Locating the share of Si replaced by Be that sets the distance to the site's neighbours of CoSi (P2_13)

The aim was to find the share of Si replaced by Be that brings the distance to the site's neighbours of CoSi (P2_13) to 2.539 Å, within 0.002 Å. The calculations used SevenNet-l3i5 in SevenNet 0.13.0. The accessible settings are restricted to 0, 6.25, 12.5 and 25 %.

The initial run at 25 % resulted in 2.511 Å.
At the end of the range, the first run fell short of the target. This leaves only settings on one side as candidates. We therefore turn to 12.5 %. It gives 2.530 Å.
The last two runs define a straight line that meets the target at roughly 6.6 %. The nearest setting we could use was 6.25 %, and it gave 2.532 Å.
The last step went the right way but not far enough, so the next run was at 0 %, further on. It gave 2.544 Å.
No available setting meets the tolerance. The results for 0 % and 6.25 %, two adjacent settings, lie on either side of 2.539 Å. The better of these is 0 %, giving 2.544 Å. Interpolating linearly between them, the target would be reached at about 2.6 %.

The table below lists all runs described above in the order in which they were performed.

| share replaced (%) | mean distance to neighbours (Å) |
|---|---|
| 25 | 2.511 |
| 12.5 | 2.530 |
| 6.25 | 2.532 |
| 0 | 2.544 |